**Tuning PtIrSi2 (Pmn2_1) to a chosen in-plane stress by varying the biaxial strain in the (001) plane**

For PtIrSi2 (Pmn2_1), we look for the biaxial strain in the (001) plane at which the in-plane stress comes to -8.37 GPa within 0.80 GPa. All runs use LDA and are done in VASP. Runs can be done at -2, -1, +1 and +2 %, but not at any setting in between or beyond.

Our starting point is -1 %, which gives -4.13 GPa.

Physics helps here: more stretching needs more tensile stress. As the current value is too high, we move to -2 %. The result is -8.58 GPa.

This result is close enough, so no further runs are needed.

Exactly -8.37 GPa would correspond to about -1.95 %, interpolating between the runs.